This search concerns Na2PtO2 (Immm). We want the strain along [001] under uniaxial stress at which its volume per atom is 14.248 Å³, within 0.006 Å³. All runs use PBE in VASP. You can run the calculation at 0, +0.5, +1 and +1.5 %, but at no other setting.

Run 1 is at 0 %. We get 14.122 Å³. So far the result is too low. We use a known fact here: stretching a crystal usually gives it more volume. This points to +0.5 %, which gives 14.163 Å³. A straight line through the last two points crosses the target near +1.54 %. The closest setting we can run is +1.5 %. It gives 14.245 Å³. The run at +1.5 % gives 14.245 Å³. This is within the tolerance, so the search ends after three runs.

The table below lists all runs in the order in which they were made.

| strain (%) | volume per atom (Å³) |
|---|---|
| 0 | 14.122 |
| 0.5 | 14.163 |
| 1.5 | 14.245 |